Which of 9 crystals of two elements has an effective hole mass of 2.480 mₑ, within 0.020 mₑ? To find out, I calculated the effective hole mass with GLLB-SC in GPAW for one candidate after another. All structures come from an earlier relaxation with r2SCAN, and I used them as they were. For reference, this table shows the minimum direct gap of each candidate from earlier calculations.

| candidate | minimum direct gap (eV) |
|---|---|
| BP (zinc blende) | 4.1 |
| Si5Ge (Pmma) | 1.1 |
| Si5Sn (P3m1) | 0.8 |
| B6P (R-3m) | 3.8 |
| CaSe (rock salt) | 5.0 |
| ZnS (P3m1) | 3.7 |
| CaCl2 (rutile) | 9.6 |
| Ga3Ru (P4_2/mnm) | 1.0 |
| HgTe (P3_221) | 1.3 |

Among crystals of two elements, the earlier calculations mostly pair a larger minimum direct gap with a larger effective hole mass. I applied this rule only to crystals of two elements when choosing the next candidate.

I calculated CaSe first. The result was 0.491 mₑ.

That is too low, so I moved to a crystal with a larger minimum direct gap: CaCl2, at 9.6 eV. It gave 2.466 mₑ.

This crystal is the one I was looking for, so the search ends here.